Searching over biaxial strain in the (0001) plane for a target volume per atom in LiNbO3 (R-3c)

At which biaxial strain in the (0001) plane does the volume per atom of LiNbO3 (R-3c) come to 10.95 Å³, within 0.03 Å³? I answered this with SevenNet-0 calculations in SevenNet 0.13.0. The available settings are -4.5, -3, -1.5 and 0 %. No runs are possible between or beyond these values.

My first run was at 0 %. It gave 11.15 Å³.

The current value is too high. Stretching a crystal usually gives it more volume, so I chose −3 % as the next setting. It gave 10.78 Å³.

A linear estimate from the last two runs points to about −1.6 %. I used −1.5 %, the closest available setting, and it gave 10.96 Å³.

Since this lies within the tolerance, no further runs were needed. The search took three runs in total.